The aim is the strain along [11-20] under uniaxial stress at which ZrSeS (P3m1) has a maximum zone-centre phonon frequency without LO shift of 302.93 cm⁻¹ (tolerance 0.70 cm⁻¹). Runs were done with PBE+D3(BJ) in VASP 6.6.1. The setting can only take the values -2.4, -1.2, 0, +1.2 and +2.4 %.

At -1.2 % the result is 312.72 cm⁻¹.

The value is above target. To find the direction, a second run at -2.4 % gives 316.11 cm⁻¹.

From a linear estimate the target lies at about +2.3 %, so next is +2.4 %, the closest available. It gives 302.88 cm⁻¹.

That is within the tolerance of the target, so the search stops here after three runs.

For reference, here are the runs in the sequence they were done.

| strain (%) | max. phonon at Γ, no LO shift (cm⁻¹) |
|---|---|
| -1.2 | 312.72 |
| -2.4 | 316.11 |
| 2.4 | 302.88 |